At which share of Si replaced by Ge does the band gap of SnSiO4 (P2) reach 4.11 eV, within 0.04 eV? Calculations with HSE06@PBE in GPAW are used to answer this question. The crystal structures used here had previously been relaxed with r2SCAN. Calculations are available only at the following settings: 0, 33.3, 66.7 and 100 %.

A first calculation at 33.3 % yields 4.33 eV. This is too high, and a single run does not show which way to go, so a second run is made at 0 %. It gives 4.54 eV. The two latest results, joined by a straight line, suggest about 68 %. At 66.7 %, the closest available value, the calculation gives 4.11 eV. The result falls within the tolerance, which concludes the search.